The pressure of TiB2 (P6/mmm) as a function of biaxial strain in the plane normal to [001]

The question here is which biaxial strain in the plane normal to [001] gives TiB2 (P6/mmm) a pressure of 12.1 GPa, within 1.0 GPa, and we settled it with PBEsol calculations in the unnamed plane-wave code. The available runs are restricted to -3, -2.5, -2, -1.5, -1, -0.5, +0.5, +1, +1.5, +2, +2.5 and +3 %, and intermediate settings were not computed.

The first run, at +1 %, gives -4.4 GPa. The value so far is too low, and since stretching a crystal lowers the pressure in it, the next run moved to -0.5 %, which gave 2.3 GPa. A linear estimate from the last two runs points to about -2.69 %. We used -2.5 %, as near to this as possible, and found 12.8 GPa. The result falls within the tolerance, so no further runs are needed. In total the search took three runs.